**Tuning the maximum zone-centre phonon frequency without LO shift of Ga3AlAs4 (P-4m2) through the biaxial strain in the (001) plane**

Using the unnamed code and r2SCAN+D3(BJ), we look for the biaxial strain in the (001) plane at which the calculated maximum zone-centre phonon frequency without LO shift of Ga3AlAs4 (P-4m2) equals 390 cm⁻¹, allowing a deviation of 1 cm⁻¹. You are limited to the settings -1, 0, +1 and +2 %, and no runs can be made at values in between.

A first run at -1 % gives a value of 397 cm⁻¹.

Since the first run already sat at an end of the range and came out too high, the search can only move the other way. 0 % gives 390 cm⁻¹.

That is close enough to the target of 390 cm⁻¹, and the search stops after two runs.